The task is to find, among 9 films that contain antimony, a crystal with a band gap of 1.4 eV, within 0.1 eV. Candidates are calculated one after another with r2SCAN in the unnamed plane-wave code.

Values of the mean nearest-neighbour distance from earlier calculations are available for all candidates and are listed below.

```
candidate	crystal structure	film	mean nearest-neighbour distance (Å)
Ca3Ag3SbAs2(10-10)	P-62m	12.5 Å	2.7942
In5Sb2P3(100)	Imm2	8.6 Å	2.5937
GeSb2Te4(10-11)	R-3m	11.0 Å	2.8545
GaIn4Sb3As2(010)	Cm	8.9 Å	2.6423
Al2SbP(11-20)	P3m1	14.3 Å	2.4283
ZnSb(001)	Pbca	4.0 Å	2.5151
BaSb2O6(11-20)	P-31m	8.1 Å	2.0147
BSbO4(110)	I4_1/amd	6.7 Å	1.5914
Cu3Sb(100)	Pmmn	6.4 Å	2.5505
```

In earlier results for films that contain antimony, the mean nearest-neighbour distance and the band gap mostly move in opposite directions: a larger mean nearest-neighbour distance goes with a smaller band gap. This is used to select the next candidate. The calculation for BaSb2O6(11-20), the first candidate, yields 2.8 eV. Too high. We move to a larger mean nearest-neighbour distance and take In5Sb2P3(100), whose mean nearest-neighbour distance is 2.5937 Å. The result is 1.4 eV. The result falls within the tolerance, and the search among the crystals stops here after two runs.